## Tuning the strain normal to the plane of Al5Ir (R-3c) through the biaxial strain in the (0001) plane

To find the biaxial strain in the (0001) plane that gives Al5Ir (R-3c) a strain normal to the plane of -0.95 % (within 0.20 %), I ran Quantum ESPRESSO 7.5 with PBEsol at several settings. The calculations can only be done at -1.6, -0.8, +0.8 and +1.6 %, so those are the values to pick from.

I started at -1.6 %. That gave 1.66 %. The value so far is too high. We know that a crystal that is stretched in a plane usually gets thinner across it. So I tried +0.8 % next. It gives -0.88 %. This lies within the tolerance of the target. The search took two runs.